This search looks for the biaxial strain in the (001) plane that brings the density of Pd (fcc) to 12.01 g/cm³, within 0.01 g/cm³, using EAM in LAMMPS. Calculations are available at 0, +0.75, +1.5 and +2.25 % and at no other settings.

At +2.25 % the result is 11.87 g/cm³. Next run: +0.75 %, chosen because the value is too low and stretching a crystal usually lowers its density. It gives 11.96 g/cm³.

A straight line through the last two runs reaches the target at about −0.08 %. The nearest available setting is 0 %, which gives 12.01 g/cm³. This is within the tolerance, so the search ends.